### Ga2SbP (P-4m2): adjusting biaxial strain in the (001) plane to reach a set density

The density of Ga2SbP (P-4m2) should come to 4.959 g/cm³, within 0.004 g/cm³. The biaxial strain in the (001) plane that achieves this is sought with PBEsol in VASP 6.6.1. At 0, +0.5, +1 and +1.5 % a run is possible, and at no other setting.

Starting at 0 % yields 5.043 g/cm³.

The value so far is too high. Since stretching a crystal usually lowers its density, the next setting is +0.5 %. It gives 5.015 g/cm³.

The last two results, joined by a straight line, point to about +1.50 %. At +1.5 %, the closest setting, the value is 4.960 g/cm³.

That is within the tolerance of the target, so the search ends.

For reference, the runs in the order they were carried out:

```
strain (%),density (g/cm³)
0,5.043
0.5,5.015
1.5,4.960
```